Locating the pressure at which LaAgO2 (R-3m) reached the desired lattice parameter a

We sought the pressure at which LaAgO2 (R-3m) had a lattice parameter a of 3.76 Å, within 0.01 Å, and answered the question with PBEsol in VASP 6.6.1. No settings other than 0, 2.5, 5 and 10 GPa could be used for the runs.

The search began at 0 GPa, where the value came out at 3.80 Å.

The value obtained so far was too high. Since pressure usually shortens the lattice parameters, the next run used 5 GPa, which gave 3.73 Å.

A straight line through the two most recent runs met the target at roughly 2.9 GPa. Since 2.5 GPa was the nearest available setting, it was taken next. It gave 3.76 Å.

Since the value was within the tolerance, the search concluded, having required three runs in all.

For reference, every run of this search is collected below in chronological order.

\begin{tabular}{lr}
\hline
pressure (GPa) & a (Å) \\
\hline
0 & 3.80 \\
5 & 3.73 \\
2.5 & 3.76 \\
\hline
\end{tabular}